# The share of Si replaced by In at which Si5Ge3 (P-43m) reaches a desired lattice parameter a

To find where the lattice parameter a of Si5Ge3 (P-43m) comes to 5.6012 Å, within 0.0080 Å, we vary the share of Si replaced by In and calculate each setting with PET-OMat-S in UPET. We can compute the crystal only at 0, 5, 10 and 20 %.

The search opens at 10 % with a result of 5.6468 Å. This exceeds the target. A second setting, 20 %, tells us more: it gives 5.7257 Å. A straight line through the last two runs reaches the target at about 4.2 %. The nearest available setting is 5 %, and it gives 5.6036 Å. That meets the target of 5.6012 Å within the tolerance, so no further runs are needed.